Target: a minimum direct gap of 1.563 eV for Al2GaAs2P (P3m1), within 0.020 eV. Setting: pressure. Method: PBEsol in VASP 6.6.1. The available settings are limited to 0, 1.5, 3, 4.5 and 6 GPa.

The search opens with a run at 0 GPa. The result is 1.361 eV. Run one used an extreme setting, and its value was too low. That leaves settings on one side only, and 1.5 GPa comes next, giving 1.466 eV. A straight line through the last two runs reaches the target at about 2.9 GPa. The nearest available setting is 3 GPa, which gives 1.559 eV. This result is within tolerance, and the search is done.